**Tuning the density of FeSi (P2_13) by pressure**

The pressure is sought at which the density of FeSi (P2_13) comes to 6.594 g/cm³, to within 0.010 g/cm³. Runs use MACE-MPA-0 with MACE. Calculations are available only at 0, 2, 4, 6 and 8 GPa.

At 8 GPa, the starting point, the result is 6.736 g/cm³. The value so far is too high. Since pressure raises the density, the next run uses 4 GPa, which gives 6.617 g/cm³.

Since the last step fell short in the right direction, the search moves on to 2 GPa. The result is 6.554 g/cm³. Neither 2 GPa nor 4 GPa, two neighbouring settings, gives a result within the tolerance, although the target of 6.594 g/cm³ lies between them. Setting 4 GPa is closer, with 6.617 g/cm³. The target would be reached at about 3.3 GPa on a straight line between the two.